Using PBEsol in the unnamed code, we look for the isotropic strain at which SiO2 (P3_221) reaches a minimum direct gap of 6.13 eV, allowing a deviation of 0.01 eV. Runs exist for -3, -2.25, -1.5, -0.75 and 0 % and for no other settings, so the question has to be answered on this grid.

A first calculation at 0 % yields 6.03 eV.

Since the first run, made at the end of the range, gave a value that was too low, every setting that could raise it lies on the same side. We take -0.75 % next and find 6.07 eV.

The change was in the right direction, yet too small. Going further, to -1.5 %, gives 6.11 eV.

That step was not large enough, although the direction was correct. At -3 %, further along, the result is 6.18 eV.

A linear estimate based on the last two runs places the target at roughly -1.93 %. At -2.25 %, the closest setting we can use, the result is 6.14 eV.

The result therefore meets the target of 6.13 eV within the tolerance, and we end the search.

Each run mentioned above appears in the table that follows, in the sequence in which it was carried out.

```
strain (%)  minimum direct gap (eV)
0                              6.03
-0.75                          6.07
-1.5                           6.11
-3                             6.18
-2.25                          6.14
```